At which strain along [110] under uniaxial stress does the mean nearest-neighbour distance of Al4SbAsP2 (P-42m) reach 2.4579 Å, within 0.0010 Å? Calculations with PBE in VASP are used to find it. No settings other than -3.6, -2.4, -1.2 and 0 % can be run.

The first run, at −1.2 %, gives 2.4503 Å. The current value is too low. Since stretching a crystal usually moves its atoms apart, the next run uses 0 %, which gives 2.4577 Å. That meets the target of 2.4579 Å. Search complete.